Task: determine the pressure for which the minimum direct gap of PbTe (rock salt) equals 1.26 eV to within 0.01 eV, using GLLB-SC calculations in GPAW. Before these calculations, the structures were relaxed with PBEsol. The runs are restricted to 0, 1, 2 and 3 GPa, and no other settings are available.

The first run, at 2 GPa, gives 1.18 eV.

The result is too low. To find the direction a second run is needed: at 3 GPa it gives 1.10 eV.

A straight line through the last two runs reaches the target at about 1.0 GPa. The nearest available setting is 1 GPa, which gives 1.26 eV.

That is close enough to the target, so we stop here.

All the runs mentioned so far are given in the table below, in the order of calculation.

```
pressure (GPa)  minimum direct gap (eV)
2                                  1.18
3                                  1.10
1                                  1.26
```